A search was undertaken among 12 crystals that contain sulfur for a longitudinal speed of sound of 3.89 km/s, within 0.08 km/s. Candidates are treated individually, with PET-OMat-S in UPET 0.3.1.

The search can draw on the mean atomic mass, which is known for each candidate and listed below.

\begin{tabular}{lrr}
\hline
candidate & structure & mean atomic mass (u) \\
\hline
ZnHg3Se3S & R3m & 117 \\
Cd4SeS3 & P-43m & 78 \\
Pb4Se5S3 & Cm & 110 \\
Mg2Zn2Te2SeS & Pm & 68 \\
Pb6SeS5 & C2/m & 124 \\
Mg7SeS6 & Imm2 & 32 \\
ZnPbS2 & P4/mmm & 84 \\
Zn3CdSeS3 & P3m1 & 60 \\
Sn3Se2S & Immm & 91 \\
ScGeSbS4 & Cmme & 53 \\
KCrSeS & R3m & 51 \\
ZnCuS2 & P-4m2 & 48 \\
\hline
\end{tabular}

Among crystals that contain sulfur, earlier results indicate that a higher mean atomic mass mostly goes with a lower longitudinal speed of sound. The selection of candidates is guided accordingly.

The first candidate is Sn3Se2S, whose longitudinal speed of sound comes out as 3.77 km/s.

As the value is too low, the search moved to a lower mean atomic mass, taking ZnPbS2 (84 u). The outcome was 3.83 km/s.

This identifies the crystal sought, and no further candidates need to be examined.